## Adjusting the share of In replaced by B to give InP (zinc blende) a chosen volume per atom

The aim is a volume per atom of 18.5 Å³ for InP (zinc blende), within 0.7 Å³, by changing the share of In replaced by B. Each setting was calculated with PBE, using VASP. Keep in mind that we can only run the calculations at 0, 25, 50, 75 and 100 %, so the answer has to be one of those settings.

I started at 25 %, which gives 21.9 Å³. That lies above the target, and from one run there is no way to know the right direction. So I checked 50 %, and it gives 18.1 Å³. This is close enough to the target of 18.5 Å³, and the search ends after two runs.